# A search among crystals of space group P2/m for a prescribed maximum zone-centre phonon frequency without LO shift

The task is to identify which of 8 crystals of space group P2/m has a maximum zone-centre phonon frequency without LO shift of 271.68 cm⁻¹, within 2.00 cm⁻¹. The maximum zone-centre phonon frequency without LO shift is calculated with PBEsol in the unnamed plane-wave code, one candidate at a time.

Values of the volume per atom from earlier calculations are listed below for all candidates.

| candidate | volume per atom (Å³) |
|---|---|
| HfVMo2 | 15.88 |
| ZrNbMo2 | 17.05 |
| WMo3 | 15.42 |
| ZrHf3O8 | 12.54 |
| TiNbMo2 | 15.86 |
| HfNbMo2 | 16.97 |
| ZrNb2Re | 17.39 |
| TiTaW2 | 16.10 |

In earlier results for crystals of space group P2/m, the crystals with a larger volume per atom mostly have a lower maximum zone-centre phonon frequency without LO shift. The search makes use of this.

ZrHf3O8 is calculated first. Its maximum zone-centre phonon frequency without LO shift is 782.82 cm⁻¹.

Since the result is too high, the search moves to a larger volume per atom. The candidate ZrNbMo2, whose volume per atom is 17.05 Å³, gives 245.00 cm⁻¹.

Drawing a straight line through the two most recent results, one expects the target at a volume per atom of roughly 16.83 Å³. Among those left, HfNbMo2 (16.97 Å³) is nearest, and its result is 229.76 cm⁻¹.

For HfNbMo2 the result departs from the target rather than approaching it. The volume per atom therefore cannot be the sole guide, and further candidates are examined. Since the result is too low, the search moves to a smaller volume per atom. The candidate TiTaW2, whose volume per atom is 16.10 Å³, gives 270.51 cm⁻¹.

This crystal therefore meets the target of 271.68 cm⁻¹, and the search concludes after four runs.